The target is an ionisation energy of 7.04 eV, within 0.20 eV. The candidates are 17 films with (110) faces. Each run uses LAK in VASP on one candidate. These calculations start from structures relaxed with r2SCAN.

The following table gives the band gap of each candidate. The values come from earlier calculations.

```
candidate,crystal structure,film,band gap (eV)
CaC2(110),I4/mmm,16.2 Å,1.9
InAs(110),zinc blende,6.4 Å,0.8
HgS(110),zinc blende,22.9 Å,0.5
ZnTe(110),zinc blende,4.3 Å,2.7
Ga2SeS(110),Pmn2_1,10.4 Å,1.9
Nb2O5(110),C2/m,7.3 Å,3.2
SnSeS(110),Imma,10.6 Å,1.0
ZnO(110),rock salt,9.1 Å,0.5
TaAlO4(110),I4_1md,4.6 Å,4.4
AlN(110),zinc blende,7.8 Å,2.9
InAgSe2(110),I-42d,8.6 Å,1.6
Cs2PtBr6(110),Fm-3m,15.0 Å,1.7
NbN(110),I4_1md,6.1 Å,0.3
TiCoBi(110),half-Heusler,8.4 Å,0.4
AlPO4(110),C222_1,10.2 Å,5.9
HfSnO4(110),I4_1md,9.6 Å,3.1
BSi2As(110),I-42d,3.6 Å,0.4
```

Among films with (110) faces, a larger band gap mostly goes with a higher ionisation energy. The search uses this to pick candidates. A first calculation for Ga2SeS(110) yields an ionisation energy of 5.87 eV. The value is below the target. The next candidate should have a larger band gap. Nb2O5(110) has 3.2 eV, and it gives 7.10 eV. The result matches the target of 7.04 eV within the tolerance. The search ends with this crystal.